# Status of the search among crystals that contain aluminium for a wanted minimum direct gap

I have 12 crystals that contain aluminium to choose from, and I want one with a minimum direct gap of 2.9 eV within 0.1 eV. I compute the minimum direct gap for one candidate at a time, with r2SCAN in GPAW.

The mean atomic mass of each candidate is already known and is listed below.

| candidate | mean atomic mass (u) |
|---|---|
| LiAlSn (half-Heusler) | 50.9 |
| Al3GaCd2S8 (C2) | 45.1 |
| LaAl2BiO6 (Imm2) | 49.8 |
| CaTiAl2O6 (R32) | 23.8 |
| YAlN2 (P3m1) | 36.0 |
| YAlAs2 (P3m1) | 66.4 |
| Al4Cu2AsPSe4 (C222) | 54.7 |
| AlAuSeS (Cc) | 83.7 |
| ZrAl2O5 (Cmcm) | 28.1 |
| LaScAl2O6 (P4/mmm) | 33.4 |
| LaYAl2O6 (R32) | 37.8 |
| GaAl3As4 (P-43m) | 56.3 |

I used a trend from earlier results for crystals that contain aluminium. Those with a higher mean atomic mass mostly have a smaller minimum direct gap.

The first candidate is LiAlSn, with a minimum direct gap of 1.5 eV. The value is too low. So the next pick is LaScAl2O6, whose mean atomic mass is lower, at 33.4 u. It gives 2.9 eV. This crystal is the one that matches the target of 2.9 eV, so the search is complete.